The task is to find the biaxial strain in the (0001) plane at which NaNbO3 (R3m) has a strain normal to the plane of 1.32 %, to within 0.10 %. Calculations with PBE+D3(BJ)-ATM+SOC, performed in the unnamed plane-wave code, provide the answer. Each run must use one of the following settings: -1.5, -0.75, +0.75 and +1.5 %.

At +1.5 %, the calculation yields -1.26 %. It is known that a crystal that is stretched in a plane usually gets thinner across it. With the present value too low, the search therefore continues with -0.75 %, and the result is 0.67 %. The last two runs suggest, by a linear estimate, a setting of about -1.51 %. The closest one available is -1.5 %, and it yields 1.38 %. This result lies within the tolerance of the target, and the search ends here.

For reference, the following table summarises every run in the sequence in which it was performed.

| strain (%) | normal strain (%) |
|---|---|
| 1.5 | -1.26 |
| -0.75 | 0.67 |
| -1.5 | 1.38 |